The task is to pick out, from 12 crystals with the Heusler structure that contain mercury, one that has a lattice parameter a of 7.3549 Å within 0.0700 Å. We calculate the lattice parameter a for a single candidate at a time with PET-OMat-S, run in UPET 0.3.1.

We already know the mean atomic mass for all candidates, and it is listed below.

| candidate | mean atomic mass (u) |
|---|---|
| Eu2CdHg | 154.2 |
| LiGdHg2 | 141.3 |
| LaMgHg2 | 141.1 |
| MnNi2Hg | 93.2 |
| Mn2CdHg | 105.7 |
| Y2ZnHg | 110.9 |
| Eu2AlHg | 132.9 |
| LiErHg2 | 143.8 |
| TiCo2Hg | 91.6 |
| Ca2HgSb | 100.6 |
| LiNdHg2 | 138.1 |
| MgZn2Hg | 88.9 |

For crystals with the Heusler structure that contain mercury, earlier results suggest that a higher mean atomic mass usually goes together with a larger lattice parameter a. This gives us a useful hint about which candidate to try next.

Our first choice is MgZn2Hg. Its lattice parameter a turns out to be 6.6592 Å. Since the result is too low, the next candidate should have a higher mean atomic mass. Mn2CdHg, at 105.7 u, gives 6.6285 Å. The rule of thumb did not work for Mn2CdHg, whose result lies further from the target. The mean atomic mass is evidently not the whole story, and we keep searching. To bring the value up toward the target, we pick a crystal with a higher mean atomic mass, namely Eu2AlHg with 132.9 u. It yields 7.7060 Å. To bring the value down toward the target, we pick a crystal with a lower mean atomic mass, namely Y2ZnHg with 110.9 u. It yields 7.3228 Å. With this result we have found the crystal we were after, and no further calculations are needed. In total, the search for 7.3549 Å took four runs.